**Finding the biaxial strain in the (100) plane that gives CsKIBr (P4mm) a chosen mean nearest-neighbour distance**

This search looks for the biaxial strain in the (100) plane that gives CsKIBr (P4mm) a mean nearest-neighbour distance of 3.4116 Å, to within 0.0020 Å. Each run is a PBEsol calculation in CP2K. Calculations are available only at -2, -1, 0, +1 and +2 %.

The first run, at 0 %, gives 3.4201 Å. This lies above the target. To find the direction, a run at +2 % follows. It yields 3.4106 Å. The value is within the tolerance of the target, so the search stopped.